We determine the strain along [100] under uniaxial stress at which the uniaxial stress of ZrTi3Si8 (C222) reaches 3.293 GPa within 0.600 GPa, using PBEsol calculations in GPAW. Runs are available at -2, -1, +1 and +2 % and at no intermediate values.

A first calculation at -2 % returns -7.027 GPa. The value so far is too low. Since more stretching needs more tensile stress, the next run uses -1 % and gives -3.362 GPa.

Linear estimation from the last two points suggests about +0.8 %, so +1 % is run next, yielding 3.101 GPa. This value is within the tolerance, and the search stops here after three runs.